## Target shear modulus: a search among crystals that contain oxygen

This workflow searches 10 crystals that contain oxygen for a shear modulus of 62.3 GPa, accepting results within 1.0 GPa. Each candidate is calculated in turn with rev-vdW-DF2 in VASP 6.6.1. Each candidate's volume per atom has already been calculated. The values are summarised in the table below.

| candidate | structure | volume per atom (Å³) |
|---|---|---|
| SnO | P4/nmm | 17.91 |
| WO2 | R3m | 11.57 |
| Al2CdSnO6 | P-3m1 | 11.77 |
| SnPbO2 | P4/nmm | 19.31 |
| MnH2O2 | P-3m1 | 8.84 |
| As2O3 | Fd-3m | 16.32 |
| NiO | P4/nmm | 10.36 |
| CdFeO2 | P4/mmm | 11.75 |
| ZnO | wurtzite | 12.14 |
| SO2 | Aea2 | 17.27 |

The search draws on a trend seen in earlier results for crystals that contain oxygen, where a larger volume per atom mostly comes with a lower shear modulus.

The calculation for SnPbO2, the first candidate, yields a shear modulus of 18.2 GPa.

As the value falls short of the target, a crystal with a smaller volume per atom is chosen next. This is WO2, at 11.57 Å³, and the result is 62.9 GPa.

With this result inside the tolerance, the crystal sought has been found.